I wanted to find out which of 15 crystals of space group P-43m had a minimum optical phonon frequency of 83.5 cm⁻¹, within 3.0 cm⁻¹. The candidates were calculated one at a time with PBE in VASP. Earlier calculations had given the bulk modulus for each candidate, as shown in the following table.

```
candidate    bulk modulus (GPa)
Ga3InN4                     155
Al4SbAs3                     62
Zr4Co4Sb3As                 138
GePb4C3                      61
Al3InP4                      77
LiAg3Cl4                     28
Rb4SnS4                      13
In4AsN3                      92
In4SbP3                      51
ZnCd3S4                      57
AlIn3As4                     46
GaIn3Sb4                     38
Hf3TiO8                     225
In4Sb3P                      41
SrLi3ScTe4                   29
```

For crystals of space group P-43m, earlier results had shown that a higher bulk modulus mostly went with a higher minimum optical phonon frequency. The next candidate was chosen with this in mind. For the first candidate, Zr4Co4Sb3As, the minimum optical phonon frequency was 98.3 cm⁻¹. The value was too high. The next candidate therefore had a lower bulk modulus: In4AsN3, with 92 GPa, which gave 82.1 cm⁻¹. This identified the crystal that had been sought, so no more candidates were checked.